Searching crystals that contain selenium for a target mean nearest-neighbour distance

Target: a mean nearest-neighbour distance of 2.6315 Å, tolerance 0.0200 Å, among 10 crystals that contain selenium. The calculations use MACE-MPA-0 in MACE and treat one candidate at a time.

The mean atomic mass of every candidate is already known:

| candidate | structure | mean atomic mass (u) |
|---|---|---|
| Ba2ZrTiSe6 | Fm-3m | 88.8 |
| BiSbSe3 | Immm | 113.5 |
| ZnAlPSe | R3m | 50.6 |
| Sn4SeS3 | Cmmm | 81.2 |
| Mg2Zn2TeSe2S | Fmm2 | 62.1 |
| CsYHgSe3 | Cmcm | 109.9 |
| Rb2SeBr6 | Fm-3m | 81.0 |
| InSe | I4/mcm | 96.9 |
| Sr2CuSeO6 | I4/m | 41.4 |
| LiSbSe2 | P3m1 | 71.7 |

Among crystals that contain selenium, earlier results show that a higher mean atomic mass mostly goes with a larger mean nearest-neighbour distance. This guides the choice. The first calculation treats Sn4SeS3 and yields 2.9356 Å. The value is too high. Next comes Mg2Zn2TeSe2S, with a lower mean atomic mass of 62.1 u, and it gives 2.4816 Å. A linear estimate points to a mean atomic mass of roughly 68.4 u. The closest remaining candidate is LiSbSe2, with 71.7 u. It yields 2.6737 Å. After three runs, no candidate remains in the expected range. Judging by the results and the rule behind the search, the wanted crystal should have a mean atomic mass between 62.1 u and 71.7 u. No untried crystal lies there. The closest result comes from LiSbSe2, with 2.6737 Å.